Task: find which of 12 crystals that contain scandium has a density of 3.9 g/cm³, within 0.1 g/cm³. The density is calculated for one candidate at a time, with SevenNet-0 in SevenNet.

The mean atomic mass of each candidate is already known:

```
candidate	mean atomic mass (u)
ScHf2C3 (P-3m1)	73.0
SrSc2HfO6 (Imm2)	45.2
YScO3 (P2/m)	36.4
Sc2GaN3 (P-3m1)	33.6
Sc2GaIn3N6 (P4mm)	49.0
MgScGaC2 (P-4m2)	32.6
Sc2O3 (R-3c)	27.6
Sc4InB2N7 (Cm)	29.6
Sc2ZnO4 (spinel)	31.3
ScAl2InN4 (P2/m)	33.7
Sc2In4O9 (Cm)	46.2
ScAl2GaSb4 (P4/mmm)	82.0
```

For crystals that contain scandium, earlier results show a trend: those with a higher mean atomic mass mostly have a higher density. The search uses this.

Start: ScAl2InN4, with a density of 5.4 g/cm³.

Too high, so we look for a lower mean atomic mass. Sc2O3 has 27.6 u. It gives 3.8 g/cm³.

This crystal fits the target 3.9 g/cm³. The search ends here, after two runs.